The task is to determine the biaxial strain in the (010) plane that brings the strain normal to the plane of Ag2HgSiTeSe3 (Cm) to −1.69 % ± 0.20 %, by calculations with PBEsol in VASP. The accessible settings are limited to -1.5, -0.75, +0.75 and +1.5 %.

At +0.75 %, the starting point, the result is −0.85 %. The value so far is too high. Since a crystal that is stretched in a plane usually gets thinner across it, the next setting is +1.5 %. It gives −1.68 %. With the target at −1.69 %, the result falls within the tolerance. The search therefore stops.